## Looking through crystals that contain gallium for the right longitudinal speed of sound

This search goes through 10 crystals that contain gallium looking for a longitudinal speed of sound of 3.32 km/s, within 0.08 km/s. We run PBEsol in GPAW on one candidate at a time.

Below is the mean atomic mass for every candidate, known before the search starts.

```
candidate             mean atomic mass (u)
Ga2Pt (antifluorite)                111.51
Ga5BAs6 (P3m1)                       67.41
GaInSe2 (P4/mmm)                     85.62
AlGaIn2Se4 (Pm)                      80.28
GaTlSb2 (P-4m2)                     129.41
Cs2GaInSe4 (I-42m)                   95.78
LiGa2 (P6/mmm)                       48.80
GaBi (zinc blende)                  139.35
NaGaS2 (I-42d)                       39.21
TiGa (P4/mmm)                        58.80
```

In earlier results for crystals that contain gallium, those with a higher mean atomic mass have tended to show a lower longitudinal speed of sound, and we use that to choose the next candidate.

Our first calculation, for TiGa, gives 5.99 km/s. Too high. Going to a higher mean atomic mass, we tried GaBi (139.35 u) and got 3.13 km/s. The straight line through the last two results reaches the target at a mean atomic mass of about 134.00 u, so GaTlSb2, with 129.41 u, is next. It comes out at 3.27 km/s. With that, we have found the crystal we wanted, and no further candidates need checking.